# Searching crystals that contain platinum for a given transverse speed of sound

The workflow calculates the transverse speed of sound of 12 crystals that contain platinum, one at a time. It stops when a result lies within 0.020 km/s of 1.915 km/s. The calculations use EAM in LAMMPS.

Each candidate has a volume per atom from earlier calculations. These values are collected in the following table.

```
candidate            volume per atom (Å³)
Fe3Co3Ni3Pd2Pt (Pm)                12.097
CoNi2PdPt (Pc)                     12.551
Cu2AgPt (I4/mmm)                   13.520
NiCu3Pt2 (Cm)                      12.092
Pd5Pt3 (I4/mmm)                    14.673
TaPt4 (I4/m)                       15.681
FeNi5Pt2 (P4/mmm)                  11.509
Cu3Pt (Cu3Au type)                 11.799
Fe3NiPdPt (P3m1)                   12.114
Co2NiPt (I4/mmm)                   11.742
Fe2Co3Pt (P-3m1)                   11.419
Fe2Co3Pt3 (P4mm)                   12.380
```

For crystals that contain platinum, earlier results show a trend. Where the volume per atom is larger, the transverse speed of sound is mostly lower. The choice of candidates follows this trend.

The search begins with TaPt4, which gives a transverse speed of sound of 1.149 km/s. The target is higher than this result. The next choice is Fe2Co3Pt3, whose volume per atom is smaller, at 12.380 Å³. It gives 1.922 km/s. The sought crystal has been found. No further candidates are checked.